Using PBE in the unnamed code, runs on Sc3GaO6 (R-3) are made at several values of pressure until the density comes to 4.495 g/cm³, within 0.020 g/cm³. The accessible settings are limited to 0, 3, 6 and 12 GPa, and the answer is therefore confined to these values.

The first run, at 0 GPa, gave 4.175 g/cm³. It is known that pressure raises the density. As the present value is too low, the search moved to 6 GPa, which gave 4.348 g/cm³. A straight line through the last two runs reaches the target at about 11.1 GPa. The nearest available setting, 12 GPa, gave 4.505 g/cm³. The target is thus met within the tolerance, and the search concludes.